We search for the shear strain between [110] and [001] that brings the minimum direct gap of CaO (rock salt) to 3.869 eV within 0.005 eV, using WC in FLEUR. We take the crystal structures as relaxed with r2SCAN and do not relax them again. Runs are available at 0, +1.8, +3.6 and +5.4 % and at no other setting.

A first calculation at 0 % gives 3.935 eV. With the first run at an end setting already too high, the search continues in the one direction left open. It tries +3.6 % and obtains 3.868 eV. The value is close enough to the target, so the search concludes after two runs. Between the runs, the value would reach exactly 3.869 eV at about +3.55 %.